For 8 films with (100) faces that contain oxygen, the ionisation energy is computed one by one with HSE06 using VASP 6.6.1, until a value of 6.8 eV within 0.1 eV is found. The geometries used here had been relaxed with PBEsol.

The band gap of each candidate is known from earlier calculations and is listed in the following table.

| candidate | crystal structure | film | band gap (eV) |
|---|---|---|---|
| La2Zn2BiSbO2(100) | – | 8 Å, Bi at the surface | 0.874 |
| GeO2(100) | rutile | 4.4 Å | 4.245 |
| HfTiO4(100) | – | 8 Å, O at the surface | 4.637 |
| LiGaO2(100) | Pna2_1 | 8.1 Å | 3.592 |
| TiO2(100) | P4_2/mnm | 6.9 Å | 3.682 |
| BaBiBrO2(100) | I4mm | 6.1 Å | 2.494 |
| Mg4ZnO5(100) | – | 9 Å, Mg at the surface | 1.212 |
| Sn5S2O8(100) | – | 12 Å, S at the surface | 0.662 |

In earlier results for films with (100) faces that contain oxygen, the band gap and the ionisation energy mostly rise together: a larger band gap is accompanied by a higher ionisation energy. The choice of candidates follows this trend. A first calculation is made for Mg4ZnO5(100), giving 5.2 eV. Since the result is too low, a larger band gap is required. The candidate BaBiBrO2(100) (2.494 eV) gives 5.5 eV. The value falls short of the target. Next, LiGaO2(100) is chosen for its larger band gap (3.592 eV), and 6.8 eV is obtained. The crystal looked for is thus identified, its result matching the target of 6.8 eV.